Determination of the share of K replaced by Na at which K3CoF6 (Fm-3m) attains a specified volume per atom

A value of the share of K replaced by Na is sought for which K3CoF6 (Fm-3m) has a volume per atom of 16.413 Å³, within 0.100 Å³. The volume per atom is calculated with PBEsol using VASP 6.6.1. Calculations are available only at the settings 0, 33.3, 66.7 and 100 %.

At 66.7 %, a value of 16.074 Å³ is obtained. As the result is too low and a single run does not indicate the direction, a second calculation is performed at 33.3 %, yielding 16.348 Å³. Agreement with the target within the tolerance is reached, and the search is closed, two runs having been made.